## Matching a set effective electron mass within crystals of four elements

One candidate at a time, calculations with r2SCAN in the unnamed code determine the effective electron mass until one of 13 crystals of four elements gives 0.630 mₑ within 0.020 mₑ. Earlier calculations give the band gap of each candidate, as the following table lists.

```json
[
  {"candidate": "Mg2SiSnN4", "structure": "P2_1", "band gap (eV)": 2.79},
  {"candidate": "K4MoCO6", "structure": "C2", "band gap (eV)": 0.83},
  {"candidate": "NaLaZr2O6", "structure": "P4/mmm", "band gap (eV)": 3.73},
  {"candidate": "YScAl2N4", "structure": "P4/mmm", "band gap (eV)": 0.84},
  {"candidate": "AlIn5As3P3", "structure": "P3m1", "band gap (eV)": 0.79},
  {"candidate": "CaGaAsO", "structure": "P6_3mc", "band gap (eV)": 2.09},
  {"candidate": "Ba2SrCaO8", "structure": "Immm", "band gap (eV)": 3.15},
  {"candidate": "Na2TaNbO6", "structure": "P4/mmm", "band gap (eV)": 2.13},
  {"candidate": "ScZrTaO6", "structure": "P4_2nm", "band gap (eV)": 3.83},
  {"candidate": "Al4GaAsP4", "structure": "R3m", "band gap (eV)": 1.74},
  {"candidate": "AlGa2In3P6", "structure": "P31m", "band gap (eV)": 1.42},
  {"candidate": "Zn2BeSe2S", "structure": "P3m1", "band gap (eV)": 2.53},
  {"candidate": "Y4AlGaN6", "structure": "Cm", "band gap (eV)": 2.13}
]
```

The search relies on a trend from earlier results for crystals of four elements: where the band gap is larger, the effective electron mass is mostly larger as well.

The search starts with AlGa2In3P6, whose effective electron mass comes out at 0.162 mₑ. Too low. A candidate with a larger band gap follows, namely Mg2SiSnN4 at 2.79 eV, and yields 0.296 mₑ. That is too low, so the next candidate has a larger band gap: NaLaZr2O6, with a band gap of 3.73 eV. It gives 0.633 mₑ. This matches the target of 0.630 mₑ, and the search ends after three runs.